Share of Nb replaced by Hf as a means of setting the lattice parameter a of NbMo (CsCl type)

This section determines the share of Nb replaced by Hf at which NbMo (CsCl type) attains a lattice parameter a of 3.2015 Å, within 0.0009 Å, using PBEsol calculations carried out in GPAW 26.7.0. Calculations are available at 0, 6.25, 12.5 and 25 % and at no other settings.

Starting at 0 % gives a value of 3.1920 Å.

The first run was placed at one end of the range of settings, and its result came out too low. Only settings on one side are left to try, so the search moves to 6.25 %, which gives 3.1971 Å.

Drawing a straight line through the two latest points, one expects the target at roughly 11.6 %. At 12.5 %, the nearest setting available, the calculation gives 3.2020 Å.

That is close enough to the target of 3.2015 Å, so no further run is needed.

All runs described above are collected in the following table, in the order in which they were carried out.

| share replaced (%) | a (Å) |
|---|---|
| 0 | 3.1920 |
| 6.25 | 3.1971 |
| 12.5 | 3.2020 |